**Which biaxial strain in its plane yields the wanted minimum direct gap for W2MoSe3S3 (single layer)**

At what biaxial strain in its plane does W2MoSe3S3 (single layer) have a minimum direct gap of 1.459 eV, within 0.020 eV? GFN1-xTB runs in tblite are used to find out. The available settings are 0, +1, +2 and +3 %, and nothing in between can be run.

Starting at 0 % yields 1.859 eV.

Already at an end of the range, the first run gave a value that is too high. That leaves settings on one side only. Next is +1 %, which gives 1.719 eV.

The last two results, joined by a straight line, point to about +2.9 %. At +3 %, the closest setting, the value is 1.468 eV.

This lies within the tolerance. Done in three runs.